Target elastic constant C44 among crystals of space group P-43m

The search covers 11 crystals of space group P-43m. Elastic constant C44 is calculated successively with MACE-MPA-0 in MACE until a value within 3.0 GPa of 53.4 GPa is found.

Values of the mean nearest-neighbour distance, known from earlier calculations, are:

| candidate | mean nearest-neighbour distance (Å) |
|---|---|
| Y4MgP4O | 2.294 |
| V4Ni4Si3Pb | 2.391 |
| Mg4VN4 | 2.047 |
| Na3LiCl4 | 2.553 |
| Ga4Sb3P | 2.514 |
| In4Sb3As | 2.771 |
| In4SbAs3 | 2.717 |
| Hg3Sb2P4 | 2.673 |
| GdY3Ni4Sb4 | 2.762 |
| Y2Mg3Sb4 | 2.965 |
| NaLi3TiSe4 | 2.528 |

Earlier results for crystals of space group P-43m show that those with a larger mean nearest-neighbour distance mostly have a lower elastic constant C44. This guides the choice of candidates.

The search starts with Mg4VN4, which gives 71.1 GPa.

Above target. A candidate with a larger mean nearest-neighbour distance is taken: Y4MgP4O, mean nearest-neighbour distance = 2.294 Å, giving 68.3 GPa.

This is too high, so a crystal with a larger mean nearest-neighbour distance is next: V4Ni4Si3Pb, with 2.391 Å. It gives 57.6 GPa.

Linear estimate from the last two results: mean nearest-neighbour distance ≈ 2.429 Å. Nearest remaining candidate: Ga4Sb3P (2.514 Å), result 39.1 GPa.

Status: no match. Expected mean nearest-neighbour distance range, from the results so far and the search rule: 2.391 Å to 2.514 Å. Untried candidates in that range: none. Closest result: V4Ni4Si3Pb, with 57.6 GPa.